At which isotropic strain does the volume per atom of Cs3P (P6/mmm) reach 53.1 Å³, within 0.5 Å³? Calculations with PBEsol in the unnamed plane-wave code answer this. Results can be obtained at -5.43, -4.1, -1.82 and 0 % only.

The search starts at 0 %. The result is 60.4 Å³. So far the value is too high. It is known that a stretched lattice has more volume per atom. This points to -4.1 % as the next setting. The result is 53.3 Å³. This is within the tolerance. The search ends.